Setting the formation energy of Nb2PdS6 (single layer) by means of share of S replaced by Se

At which share of S replaced by Se does the formation energy of Nb2PdS6 (single layer) come to -0.8119 eV/atom, within 0.0050 eV/atom? The search answers this with PET-OMat-S calculations in UPET 0.3.1. Calculations are available only at 0, 16.7, 50, 83.3 and 100 %.

The first run is at 16.7 %. It gives -0.7960 eV/atom.

The value so far is above the target. The direction of change is not yet known. A second run at 50 % gives -0.7619 eV/atom.

The last two runs define a straight line. It meets the target at about 1 %. The next run is at 0 %, the nearest available setting, and gives -0.8143 eV/atom.

The tolerance is met. The search took three runs in total.

The runs described above are listed below in the order in which they were made.

\begin{tabular}{lr}
\hline
share replaced (\%) & formation energy (eV/atom) \\
\hline
16.7 & -0.7960 \\
50 & -0.7619 \\
0 & -0.8143 \\
\hline
\end{tabular}